Among 12 crystals of three elements, which one has a transverse speed of sound of 3.98 km/s to within 0.10 km/s? I find out by calculating candidates one by one with PET-OMat-S+D3(BJ), in UPET.

The following table collects the volumes per atom of the candidates, taken from earlier calculations.

```
candidate	structure	volume per atom (Å³)
MgZrN2	R-3m	11.3
TaNb2N3	Cm	10.8
In5AsP4	I-4	26.1
InHO2	Pa-3	9.6
KBaI3	Pnma	47.5
TaVO4	R-3m	9.9
Ga5Sb4As	I-4	27.5
GaIn2N3	I-4m2	14.2
Al2GaAs3	Cc	22.8
Ge3Sn3N8	R3	13.2
V2Cd2O7	Fd-3m	11.5
Bi5As3Te6	Pm	30.5
```

I choose candidates with the help of earlier results for crystals of three elements: in these, the volume per atom and the transverse speed of sound mostly move in opposite directions, so a larger volume per atom points to a lower transverse speed of sound.

For Ga5Sb4As, the first candidate, the result is 2.38 km/s.

The value falls short of the target. Next comes V2Cd2O7, with a smaller volume per atom of 11.5 Å³, and it gives 3.92 km/s.

That meets the target: V2Cd2O7 gives 3.92 km/s, after two runs in all.